For Si2GeCO8 (P3), the aim is a lattice parameter a of 4.5435 Å, within 0.0100 Å. The question is what pressure gets there, and PBE calculations in VASP answer it. Runs are possible at 0, 5, 10 and 15 GPa, and at no other settings.

The first run, at 0 GPa, gives 4.8108 Å. It is well established that pressure usually shortens the lattice parameters. Given that the current value is too high, 10 GPa is the natural next choice, and it yields 4.5688 Å. The direction was right but the distance was not, so 15 GPa comes next, with a result of 4.4979 Å. The two neighbouring settings 10 GPa and 15 GPa straddle the target of 4.5435 Å, but neither result is close enough to count. The smaller miss belongs to 10 GPa, with 4.5688 Å. Joining the two results with a straight line puts the target at about 11.8 GPa.

Laid out in order, the runs described above look like this.

```
pressure (GPa)   a (Å)
0               4.8108
10              4.5688
15              4.4979
```